Objective: identify which of 12 point defects in crystals that contain sulfur has a change in volume per atom of 2.9 %, within 0.1 %. The change in volume per atom is calculated for one candidate at a time with PBE+D3(BJ) in Quantum ESPRESSO 7.5. The candidates and their distance to the site's neighbours, as obtained in earlier calculations:

| candidate | crystal structure | defect | mean distance to neighbours (Å) |
|---|---|---|---|
| Hg3TeS2 | C2 | Br-doped, cell of 24 atoms | 2.823 |
| Ga3InSe3S | P3m1 | I-doped, cell of 32 atoms | 2.783 |
| Sb2S3 | Pnma | Bi-doped, cell of 40 atoms | 2.710 |
| SnSeS | P3m1 | 20% Br | 2.962 |
| Cd6TeS5 | P3m1 | 16.7% Li | 2.459 |
| Ga4SeS3 | P3m1 | 25% Zn | 2.304 |
| BiSBr | Pnma | 25% Pb | 2.886 |
| Sn2Se3S | P2/m | Br-doped, cell of 24 atoms | 2.912 |
| In4Se3S | P3m1 | Br-doped, cell of 32 atoms | 2.884 |
| Ga6In2Se5S3 | P3m1 | 16.7% Cd | 2.623 |
| Sn2SeS3 | P3m1 | Sb-doped, cell of 24 atoms | 2.945 |
| SbSI | Pnma | Bi-doped, cell of 24 atoms | 2.745 |

Earlier results for point defects in crystals that contain sulfur show that those with a larger distance to the site's neighbours mostly have a larger change in volume per atom. This guides the choice of candidates. Candidate 1: Bi-doped SbSI. Calculated change in volume per atom: 0.5 %. To raise the result, SnSeS with 20% Br is chosen, whose distance to the site's neighbours is larger (2.962 Å). Its value is 2.9 %. The result agrees with the target of 2.9 % within the tolerance. This crystal is therefore the one sought, found after two runs.